Single layers screened for a wanted electron affinity

This section identifies which of 10 single layers has an electron affinity of 4.93 eV, within 0.04 eV. We calculated candidates one by one with optB88-vdW in SIESTA 5.4.2. All structures were first relaxed with r2SCAN+D3(BJ). We list below the band gap of each candidate. The values come from earlier calculations.

| candidate | band gap (eV) |
|---|---|
| AsPO4 | 4.5 |
| ZrHf3Se8 | 0.7 |
| PtSn2S6 | 1.5 |
| WMoS4 | 1.7 |
| Bi2Se3 | 1.3 |
| HfSeS | 0.9 |
| Nb2SeS3Br4 | 1.5 |
| BiSbTe2Se | 0.8 |
| AlSe | 1.8 |
| MoSe2 | 1.5 |

The choice of candidates followed a trend from earlier results for single layers. In these, the electron affinity mostly falls as the band gap rises.

The first calculation, for AlSe, gives 3.43 eV. To raise the result, we chose ZrHf3Se8, whose band gap is smaller (0.7 eV). This gives 5.23 eV. A straight line through the last two results puts the target at a band gap of about 0.9 eV. Of the remaining candidates, HfSeS comes nearest (0.9 eV). It gives 5.22 eV. The result exceeds the target. PtSn2S6, with its larger band gap of 1.5 eV, gives 4.93 eV. The result lies within the tolerance. This crystal is the one sought for a target of 4.93 eV, found after four runs.